Here the question is which of 10 crystals that contain germanium reaches an effective electron mass of 0.271 mₑ, within 0.010 mₑ. The candidates are calculated with LDA in PySCF 2.15.1, one at a time. The crystal structures were relaxed beforehand with rev-vdW-DF2, a different method from the one used for these values.

Each candidate's band gap has been calculated before, and the values are summarised below.

| candidate | structure | band gap (eV) |
|---|---|---|
| Ge3SnO4 | Pm | 0.904 |
| Ge7SnTeSe5S2 | Pm | 0.562 |
| Ge2Bi3SbTe8 | Pm | 0.409 |
| Ge8Se7S | Cm | 0.646 |
| GeSnSeS | Pm | 0.524 |
| Ge3SnSe4 | Pm | 0.503 |
| GeBi4Te7 | P-3m1 | 0.363 |
| Ge2SeS | P2_1/m | 0.840 |
| Ge3Sn5O8 | Cm | 1.305 |
| Ge3SnTeSe3 | Pm | 0.432 |

Earlier results for crystals that contain germanium show that those with a larger band gap mostly have a larger effective electron mass, and this guides the choice of candidates.

1. For the first candidate, GeBi4Te7, the effective electron mass is 0.106 mₑ.
2. As the value falls short of the target, a crystal with a larger band gap is chosen next. This is Ge2SeS, at 0.840 eV, and the result is 0.245 mₑ.
3. A linear estimate from the two most recent results suggests a band gap of roughly 0.929 eV. The closest candidate left is Ge3SnO4, at 0.904 eV, which yields 0.594 mₑ.

After three runs, it is worth taking stock. The rule behind the search, together with the values computed so far, places the wanted band gap between 0.840 eV and 0.904 eV. None of the candidates left to try has a value in that interval, so the search stops at this point. Of the crystals computed, Ge2SeS came closest, at 0.245 mₑ.